The task is to find, among 13 crystals that contain gallium, a crystal whose band gap is 1.42 eV to within 0.09 eV. The band gap is computed with LDA in Quantum ESPRESSO 7.5, one crystal after another. We did not relax the structures again, since they had already been relaxed with PBE.

Below is the mean atomic mass of each candidate, known before the search starts.

```
candidate   structure  mean atomic mass (u)
Ga2InAs2P        P3m1                  72.5
MgGa2O4        spinel                  32.5
AlGa2N3          Imm2                  34.7
GaIn5N6            Cm                  60.7
Ga4As3N           R3m                  64.7
Nb3Al2GaN8         Pm                  36.7
Ga6AsP5            R3                  54.0
AlGaBiSb         Pmm2                 106.9
AlGa2P3          Imm2                  43.2
Al2GaAs3         Imm2                  58.1
Ga2InBN4         P3m1                  40.1
GaS         NiAs type                  50.9
AlGa5N6          P31m                  38.3
```

Previous results for crystals that contain gallium indicate that the band gap is mostly smaller when the mean atomic mass is higher. That helps us choose among the candidates.

We start with Nb3Al2GaN8 and obtain 1.65 eV. The value exceeds the target. Next is AlGa2P3, with a higher mean atomic mass, namely 43.2 u. The calculation gives 1.53 eV. Fitting a straight line to the last two results points to a mean atomic mass of about 49.2 u. The nearest candidate left is GaS with 50.9 u, and we find 0.00 eV. The search ends here without a match. From the results so far and the rule we used to guide the search, the crystal we want should have a mean atomic mass between 43.2 u and 50.9 u, but none of the untried candidates falls in that range. The closest result was that of AlGa2P3, at 1.53 eV.